**Finding a crystal with a set band gap among crystals that contain yttrium**

We searched 11 crystals that contain yttrium for one with a band gap of 1.481 eV (within 0.100 eV). Candidates were calculated one after another with PBE in VASP 6.6.1.

The mean nearest-neighbour distance of each candidate was already known from earlier calculations and is listed below.

```
candidate            mean nearest-neighbour distance (Å)
YFeNi4Se8 (F-43m)                                 2.4716
Y3GaO6 (R3)                                       2.1162
YSc3GaN5 (R3m)                                    2.2619
CsRbCa2Y2Te6 (Amm2)                               3.1455
YP2 (P6/mmm)                                      2.6178
YSbO4 (P2/c)                                      2.0324
YAl3N4 (C2/m)                                     2.0338
YPb3 (Cu3Au type)                                 3.4641
YO (rock salt)                                    2.4106
YAlGa2N4 (Cmm2)                                   1.9762
LaYTi2O6 (Pm)                                     2.0596
```

Among crystals that contain yttrium, a larger mean nearest-neighbour distance had mostly gone with a smaller band gap in earlier results, and we chose candidates accordingly. For LaYTi2O6, the first candidate, the result was 0.000 eV. This was too low, so a crystal with a smaller mean nearest-neighbour distance came next: YAlGa2N4, whose mean nearest-neighbour distance is 1.9762 Å. It gave 1.566 eV. The result was within the tolerance, and the search ended with this crystal.